**ZrHfTe2Se2 (single layer): adjusting biaxial strain in its plane to reach a chosen film height**

We want to find the biaxial strain in its plane at which the film height of ZrHfTe2Se2 (single layer) reaches 3.37 Å, within 0.01 Å. To answer this, we run calculations with PBEsol in GPAW 26.7.0. We can only run the calculations at -1.5, 0, +1.5 and +3 %.

We begin with a run at +1.5 %, which gives 3.31 Å. We are below the target but cannot yet tell which way to go, so we run at -1.5 % as well. This gives 3.43 Å. A linear estimate from the last two points puts the target at about 0.0 %. The closest setting available is 0 %, and it yields 3.37 Å. Since the value is within the tolerance, the search ends.